HgS (zinc blende) and the share of Hg replaced by Zn needed for a target volume per atom

This search asks which share of Hg replaced by Zn gives HgS (zinc blende) a volume per atom of 23.98 Å³, to within 0.30 Å³. Each step is a PBE+D3 calculation in GPAW. Each candidate setting must come from this list: 0, 25, 50, 75 and 100 %.

At 100 %, the calculation returns 19.48 Å³.

The search starts at an extreme setting, and the value there is too low. That leaves only one direction to go. Setting 50 % comes next and yields 22.45 Å³.

A straight line through the last two runs reaches the target at about 24 %. The nearest available setting is 25 %, and it gives 24.09 Å³.

This one is within the tolerance, and the search finishes.